Adjusting the biaxial strain in the (001) plane until Ca2Mg2OF6 (Pmmn) has the required density

Goal: find the biaxial strain in the (001) plane at which Ca2Mg2OF6 (Pmmn) has a density of 2.95 g/cm³ (±0.01 g/cm³). All runs used MACE-MPA-0 in MACE. Runs are only available at -2, -1, 0, +1 and +2 %.

A first run at 0 % gives 3.00 g/cm³. So far the result is too high. Because stretching a crystal usually lowers its density, the setting moves to +2 %, which gives 2.91 g/cm³.

A straight line through the last two runs reaches the target at about +1.1 %. The nearest available setting is +1 %, which gives 2.95 g/cm³. That meets the target of 2.95 g/cm³ within the tolerance, so no further runs are needed.